I want to know at what biaxial strain in its plane the minimum direct gap of GeBi2Te4 (single layer) comes to 0.560 eV, within 0.008 eV, and I determine this from optB88-vdW calculations run in VASP 6.6.1. All structures used here had already been relaxed with PBEsol. For this check, calculations are possible at -0.8, 0, +0.8 and +1.6 % only, and I cannot add intermediate settings.

At -0.8 % the result is 0.729 eV. The first run was at the end of the setting range, and its value was too high. With only one direction left, I moved to 0 %, which gave 0.697 eV. Closer, but still short of the target. Going further, to +0.8 %, gives 0.622 eV. The straight line through the last two results meets the target at about +1.46 %. At +1.6 %, the closest setting, the result is 0.562 eV. This is close enough to the target of 0.560 eV, and the search ends after four runs.